We search 10 crystals that contain antimony for one with an elastic constant C11 of 80.59 GPa, allowing 0.90 GPa either way. Each candidate is calculated on its own, with rVV10 in the unnamed code. Each candidate's mean nearest-neighbour distance is known from earlier calculations, as shown in this table:

```
candidate	structure	mean nearest-neighbour distance (Å)
GeSb2Se4	R3m	2.83
Sc2GeSb2Te7	P3m1	2.97
GeBi3SbTe7	P3m1	3.11
SiSbTe3	R-3	2.64
GeBi2Sb2Te7	P-3m1	3.10
VSbS4	P-6m2	2.55
SnSb2Te2Se2	R3m	2.98
ScGeSnSbSe5	P3m1	2.82
ScSn2SbSe5	P3m1	2.86
NbSbSe4	P-6m2	2.76
```

Earlier results tell us something useful about crystals that contain antimony: when the mean nearest-neighbour distance is larger, the elastic constant C11 is mostly lower. This guides which candidate we pick.

1. For GeBi3SbTe7, the first one we try, the elastic constant C11 is 72.04 GPa.
2. To bring the value up, we go to a crystal with a smaller mean nearest-neighbour distance: SnSb2Te2Se2, at 2.98 Å. This gives 75.16 GPa.
3. A straight line through the last two results puts the target at a mean nearest-neighbour distance of about 2.75 Å. Of the crystals left, NbSbSe4 comes nearest, with 2.76 Å, and it gives 94.13 GPa.
4. With a straight line through the last two results, the target should be at a mean nearest-neighbour distance of about 2.92 Å. Nearest to that among the rest is Sc2GeSb2Te7, at 2.97 Å, which gives 72.10 GPa.
5. If we draw a straight line through the last two results, the target falls at a mean nearest-neighbour distance of about 2.89 Å. The closest remaining candidate is ScSn2SbSe5 (2.86 Å), which gives 80.65 GPa.

This crystal matches the target of 80.59 GPa, so we are done after five runs.